A target transverse speed of sound among crystals of space group Imm2

Among 16 crystals of space group Imm2, we look for one with a transverse speed of sound of 2.31 km/s within 0.09 km/s. PET-OMAD-S calculations in UPET handle one candidate after the other.

The following table gives the known mean atomic mass for all candidates.

| candidate | mean atomic mass (u) |
|---|---|
| Nb6AsP5 | 65.6 |
| In5Sb3As2 | 108.9 |
| AlB4Sb3As2 | 58.5 |
| SiGe3Sn2 | 80.6 |
| Ti3VCN | 36.8 |
| Cd5TeSe2S2 | 91.2 |
| Al2GaAs2N | 47.9 |
| AlIn2SbAs2 | 88.0 |
| TaNbC2 | 74.5 |
| Ga3As2P | 65.0 |
| YSc2In3N6 | 50.6 |
| SrTiGa2Pt2 | 110.8 |
| Si9Sn | 37.1 |
| Si3Sn7 | 91.5 |
| MgZnW2N4 | 64.2 |
| SiSn8C | 99.0 |

Among crystals of space group Imm2, a higher mean atomic mass mostly goes with a lower transverse speed of sound, according to earlier results. The search uses this to pick candidates.

1. The first candidate is Ti3VCN, with a transverse speed of sound of 4.50 km/s.
2. Since the value is too high, we move to a higher mean atomic mass and calculate Si3Sn7 (91.5 u), which yields 1.61 km/s.
3. A linear estimate through the last two results gives a mean atomic mass of about 78.3 u for the target. SiGe3Sn2, at 80.6 u, comes closest among those left and yields 2.36 km/s.

The result falls within the tolerance of the target, so this crystal is the one sought, found after three runs.